At what pressure does W3MoO12 (Cm) reach a change in volume per atom of −1.351 %, within 0.200 %? To find out, I run calculations with PBEsol in VASP. The setup allows runs at 2.5, 5, 7.5 and 10 GPa, with no settings in between or beyond these.

At 10 GPa the result is −4.986 %. Only one direction is open now. The first run used the setting at the edge of the range and fell short, so the next run uses 7.5 GPa. Its result is −3.807 %. From the last two runs, a linear estimate gives 2.3 GPa. The closest setting available is 2.5 GPa, and it gives −1.431 %. The target is reached at 2.5 GPa, where the value is −1.431 %. In total, three runs were made.

For reference, here are all of these runs in the order they were carried out.

| pressure (GPa) | change in volume (%) |
|---|---|
| 10 | −4.986 |
| 7.5 | −3.807 |
| 2.5 | −1.431 |